### Selecting by band gap among crystals that contain sulfur

Among 11 crystals that contain sulfur, I wanted to find one with a band gap of 0.551 eV, allowing 0.100 eV. Rather than calculating all of them, I computed the band gap with mBJ in VASP for one candidate after another. Before these calculations, I relaxed the structures with a different method, PBEsol.

The candidates and their known mean atomic masses are as follows.

| candidate | mean atomic mass (u) |
|---|---|
| MgPbS2 (P3m1) | 74 |
| Sr2HfSnS6 (P-3m1) | 66 |
| Zn6Cd2TeSeS6 (Pm) | 64 |
| Rb2S (P6_3/mmc) | 68 |
| NaBiS2 (R-3m) | 74 |
| SnPbS4 (I-4) | 76 |
| Zn6Cd2Se3S5 (P3m1) | 63 |
| SnPbTeS (P2_1/m) | 121 |
| ScAgS2 (R3m) | 54 |
| SnPb2S3 (P-3m1) | 105 |
| CdZnS2 (Cm) | 60 |

Earlier results for crystals that contain sulfur show that those with a higher mean atomic mass mostly have a smaller band gap. I use this to guide the choice of the next candidate.

The first candidate is CdZnS2, with a band gap of 3.020 eV. This is too high, so I turned to a crystal with a higher mean atomic mass: SnPb2S3, whose mean atomic mass is 105 u. It gives 0.557 eV. That matches the target of 0.551 eV, and the search among the crystals is complete.